# Finding the biaxial strain in the (0001) plane that gives CaPd4O8 (R-3m) a chosen strain normal to the plane

Sought: the biaxial strain in the (0001) plane at which CaPd4O8 (R-3m) has a strain normal to the plane of -3.47 %, within 0.30 %. Calculations with BEEF-vdW in VASP. The available settings are limited to -3, -1.5, +1.5 and +3 %.

At +1.5 %: -1.68 %. +3 % comes next, because the value is too high and a crystal that is stretched in a plane usually gets thinner across it. It yields -3.38 %. The search is complete after two runs, as this result lies within tolerance.